Crystals that contain indium screened by mean nearest-neighbour distance

Calculations with MACE-MPA-0+D3(BJ) in MACE were made for one candidate after another, to find among 12 crystals that contain indium one with a mean nearest-neighbour distance of 2.6436 Å within 0.0300 Å.

For all candidates, the mean atomic mass had been known in advance:

```
candidate,mean atomic mass (u)
Al2InN3 (P3m1),35
GaInTe2 (P-6m2),110
AlGaInAs3 (P3m1),73
AlInSe3 (R32),76
Ga4InP5 (R3m),55
In4As3P (P-43m),89
Ta2InBiSe8 (P2),110
In5SbAs4 (I-4m2),100
In2Te3 (P6_1),122
Al3GaIn4As2P6 (Pm),59
In4TeSe2S (Pm),97
Ti2InAgO6 (I-42m),41
```

Since earlier results for crystals that contain indium had mostly paired a higher mean atomic mass with a larger mean nearest-neighbour distance, this relation was used to pick the next candidate.

1. First, In5SbAs4 was calculated, giving 2.6749 Å.
2. The result exceeded the target, and In4TeSe2S, whose mean atomic mass was 97 u, was chosen for its lower mean atomic mass. It gave 2.6400 Å.

The result matched the target of 2.6436 Å within the tolerance, so this crystal was the one sought.